At what share of Se replaced by S does GaSb3Te2Se4 (Cm) reach a density of 5.57 g/cm³, within 0.04 g/cm³? Calculations with rev-vdW-DF2 in VASP 6.6.1 can answer that, as follows. Only the following settings can be run: 0, 25, 50, 75 and 100 %.

A first run at 75 % comes out at 5.41 g/cm³.

Since the result is too low and a single run cannot tell the direction, I checked 25 % as well. The result there is 5.80 g/cm³.

Fitting a straight line to the last two runs gives roughly 54 %. Taking the nearest available setting, 50 %, the result is 5.58 g/cm³.

That is within tolerance of the target, so the search stops here.